At which biaxial strain in the (001) plane does the density of Mg2SiO4 (spinel) reach 3.59 g/cm³, within 0.01 g/cm³? You answer this with PBEsol calculations in VASP. Only the settings -3, -2, -1 and 0 % are available for runs.

A first calculation at 0 % gives 3.55 g/cm³.

So far the result is too low. We know that stretching a crystal usually lowers its density. This tells us which side to search, and the next run uses −1 %, which gives 3.59 g/cm³. This lies within the tolerance, so the search stops.